The question here is which thickness of a film with (11-20) faces sets the mean nearest-neighbour distance of TiMoN2 (P-6m2) to 2.033 Å, within 0.002 Å, and we answer it with PBEsol calculations in Quantum ESPRESSO. Calculations are possible at 4.3, 5.7, 7.1 and 8.5 Å and at no intermediate or further settings.

We start at 7.1 Å and obtain 2.054 Å.

This lies above the target, and a single run does not show which way to go, so we make a second run at 5.7 Å, which gives 2.032 Å. With this value inside the tolerance, no further run is needed.